Search among crystals with the antifluorite structure for a given density

For 10 crystals with the antifluorite structure, the aim is to find one with a density of 1.9 g/cm³ (tolerance 0.3 g/cm³). The density was obtained one candidate at a time, using revTPSS in VASP. For each candidate, the mean atomic mass is already available:

```
candidate,mean atomic mass (u)
Ga2Au,112.1
K2Te,68.6
Al2Au,83.6
Rb2Se,83.3
Mg2Si,25.6
In2Au,142.2
Mg2Sn,55.8
Ca2Ge,50.9
Cd2Ge,99.1
Al2W,79.3
```

The choice was guided by a trend seen in earlier results for crystals with the antifluorite structure: a higher mean atomic mass mostly comes with a higher density.

For Ca2Ge, taken as the first candidate, 2.8 g/cm³ is obtained.

This is too high, so a crystal with a lower mean atomic mass is taken next: Mg2Si, with a mean atomic mass of 25.6 u. It gives 2.0 g/cm³.

This is therefore the crystal that was being looked for, with the target of 1.9 g/cm³ met within tolerance.